Selecting one of the crystals that contain yttrium by its bulk modulus

To find a bulk modulus of 167.11 GPa, within 5.00 GPa, among 10 crystals that contain yttrium, I ran PBE calculations in VASP 6.6.1 for one candidate after another.

For each candidate, the mean nearest-neighbour distance from earlier calculations is as follows.

| candidate | mean nearest-neighbour distance (Å) |
|---|---|
| YSc2AlN4 (Cmmm) | 2.22 |
| YAlGa2N4 (P2/m) | 2.08 |
| K2NaYF6 (Fm-3m) | 2.37 |
| LaYS3 (P3m1) | 2.79 |
| YCu (CsCl type) | 3.02 |
| Y4TeSeO4 (Cmmm) | 2.47 |
| Y2PN (P4/mmm) | 2.66 |
| Y2Mg3As4 (P-43m) | 2.75 |
| YAl3 (Cu3Au type) | 3.01 |
| Y2Sc2InN5 (I4/mmm) | 2.28 |

Earlier results for crystals that contain yttrium show that those with a larger mean nearest-neighbour distance mostly have a lower bulk modulus, and this is used to guide the choice of candidates.

Starting with YSc2AlN4, the result is 191.03 GPa.

That is too high, so the next candidate should have a larger mean nearest-neighbour distance: K2NaYF6, at 2.37 Å. It gave 35.34 GPa.

A linear estimate from the last two results points to a mean nearest-neighbour distance near 2.24 Å. The closest remaining candidate is Y2Sc2InN5, at 2.28 Å, which gives 165.61 GPa.

The result agrees with 167.11 GPa, which identifies this crystal as the one sought.